Using PET-OMAD-S in UPET 0.3.1, I look for the pressure at which the lattice parameter a of Al2GaInN4 (I-4) equals 4.507 Å, within 0.004 Å. I can only run the calculations at 0, 2.5, 5, 7.5 and 10 GPa, so the answer must be picked from these settings.

The first calculation is at 5 GPa. It gives 4.528 Å. The current result is too high. I use the fact that pressure usually shortens the lattice parameters to choose the side, and run 10 GPa. The result is 4.493 Å. By a straight line through the two most recent points, the target lies at about 8.0 GPa. At 7.5 GPa, the closest setting I can use, I get 4.510 Å. With 4.510 Å at 7.5 GPa, I have reached 4.507 Å within the tolerance, after three runs.